# Finding the strain along [0001] under uniaxial stress that gives Si3Ge (P3m1) a chosen minimum direct gap

The task is to find the strain along [0001] under uniaxial stress at which the minimum direct gap of Si3Ge (P3m1) reaches 0.733 eV, within 0.010 eV. We answer this with PBE calculations in CP2K. Only the settings -1.6, -0.8, 0, +0.8 and +1.6 % can be used for runs.

We start at 0 % and obtain 0.624 eV.

The value is too low. With only one run we cannot tell the direction, so we try -0.8 % next and get 0.560 eV.

The linear estimate from the last two runs is about +1.36 %, so the next run is at +1.6 %, the nearest available setting. It gives 0.732 eV.

That is close enough to 0.733 eV to fall within the tolerance, and the search stops after three runs.

Here is the full list of runs, kept in the same order as they were made.

| strain (%) | minimum direct gap (eV) |
|---|---|
| 0 | 0.624 |
| -0.8 | 0.560 |
| 1.6 | 0.732 |